What share of Li replaced by Na gives LiF (rock salt) the lattice parameter a we are after

Calculations with SevenNet-0+D3(BJ), run in SevenNet, are used to find the share of Li replaced by Na that brings the lattice parameter a of LiF (rock salt) to 3.986 Å, allowing 0.030 Å either way. The calculations can only be run at a fixed set of settings, however: 0, 12.5, 62.5, 75 and 100 %.

At 12.5 %, the starting point, the result is 4.099 Å. So far the value is too high, and with a single run there is no telling which direction helps. At 62.5 %, the second run gives 4.435 Å. That moved away from the target, so we turn round and try 0 % on the other side, which gives 4.006 Å. Close enough to the target of 3.986 Å, that result ends the search.